# Screening crystals of space group P4/mmm for mean nearest-neighbour distance

Which of 13 crystals of space group P4/mmm has a mean nearest-neighbour distance of 2.0897 Å, to within 0.0300 Å? The mean nearest-neighbour distance is obtained candidate by candidate from PBEsol calculations in VASP 6.6.1.

The mean atomic mass of each candidate is already known and is listed below.

<table>
<tr><th>candidate</th><th>mean atomic mass (u)</th></tr>
<tr><td>Ag4BN2Cl</td><td>63</td></tr>
<tr><td>Cs2PtCl4</td><td>86</td></tr>
<tr><td>Ca2HfTiO6</td><td>40</td></tr>
<tr><td>KHf2AlO6</td><td>52</td></tr>
<tr><td>Zn2AgH3O</td><td>37</td></tr>
<tr><td>KNb4O5F</td><td>46</td></tr>
<tr><td>Fe3Co2Pd</td><td>65</td></tr>
<tr><td>SrHfBi6</td><td>190</td></tr>
<tr><td>AlIrMo2</td><td>103</td></tr>
<tr><td>TiAl4Ag2Mo</td><td>58</td></tr>
<tr><td>MgZnAg6</td><td>92</td></tr>
<tr><td>Ti2SnPb3O9</td><td>65</td></tr>
<tr><td>Sr2ZrTiS6</td><td>51</td></tr>
</table>

The choice of candidates rests on a trend seen in earlier results for crystals of space group P4/mmm, where a higher mean atomic mass mostly comes with a larger mean nearest-neighbour distance.

Calculated first, KHf2AlO6 has a mean nearest-neighbour distance of 2.1519 Å.

The value lies above the target. The search therefore moves to KNb4O5F, with a lower mean atomic mass of 46 u, and obtains 2.1592 Å.

Against the expected trend, KNb4O5F gives a result further from the target. The mean atomic mass is evidently not the only factor, and the search goes on. A result above the target calls for a crystal with a lower mean atomic mass. The next candidate, Ca2HfTiO6 (40 u), gives 2.1021 Å.

This crystal thus meets the target of 2.0897 Å within the tolerance and ends the search after three runs.